The question addressed here is what biaxial strain in its plane gives InSe (single layer) a minimum direct gap of 1.20 eV, allowing a deviation of 0.03 eV. It is answered by calculations with PBE in GPAW. Runs can be carried out at -2, -1, 0, +1 and +2 % and at no other settings.

The search begins at 0 %, where the result is 1.52 eV. This is above the target. Since a single run does not show which direction to take, a second run is made at +1 %, giving 1.36 eV.

The last two runs, joined by a straight line, point to approximately +2.0 %. At +2 %, the closest available setting, the value is 1.20 eV. This agrees with the target of 1.20 eV within the tolerance, and the search ends after three runs.